## Finding the biaxial strain in its plane at which Tl2O (single layer) reaches a target mean nearest-neighbour distance

At which biaxial strain in its plane does the mean nearest-neighbour distance of Tl2O (single layer) reach 2.57 Å, within 0.01 Å? Calculations with r2SCAN in VASP 6.6.1 answer this. Runs can only be done at -3, -1.5, 0, +1.5 and +3 %. Nothing in between is available.

We start at 0 % and obtain 2.54 Å.

So far the result is too low. It is known that stretching a crystal usually moves its atoms apart. This points to +1.5 % as the next setting, and it gives 2.55 Å.

From a linear estimate through the last two points, the target lies near +4.5 %. The closest available setting, +3 %, yields 2.57 Å.

This meets the tolerance, which ends the search after three runs.

The table lists all runs described above, in the order in which they were made.

| strain (%) | mean nearest-neighbour distance (Å) |
|---|---|
| 0 | 2.54 |
| 1.5 | 2.55 |
| 3 | 2.57 |